### Search for a target elastic constant C12 among crystals that contain lead

I go through 8 crystals that contain lead one by one, calculating the elastic constant C12 with PBE in VASP, until one is within 2.00 GPa of 71.78 GPa. For each candidate the formation energy is already known from earlier calculations, as follows.

\begin{tabular}{lr}
\hline
candidate & formation energy (eV/atom) \\
\hline
ZnPb3Se3S (R3m) & -0.45 \\
Sr3PbF8 (Pm-3m) & -3.56 \\
Ba2ZrPbO6 (Fm-3m) & -2.50 \\
SrTi2PbO6 (I4mm) & -2.74 \\
Ge2PbSe3 (P-3m1) & -0.31 \\
BaZr2PbO6 (P4/mmm) & -2.88 \\
YPbPSe (P4/mmm) & -0.99 \\
Li4PbSe2I2 (P4/mmm) & -1.03 \\
\hline
\end{tabular}

In earlier results for crystals that contain lead, formation energies and elastic constants C12 mostly move in opposite directions, a higher formation energy with a lower elastic constant C12. That guides which candidate I try. I begin with Ge2PbSe3 and get 21.80 GPa. Too low, so next a crystal with a lower formation energy: Ba2ZrPbO6, at -2.50 eV/atom. It gives 72.94 GPa. This is the crystal I was looking for, and the search ends after two runs.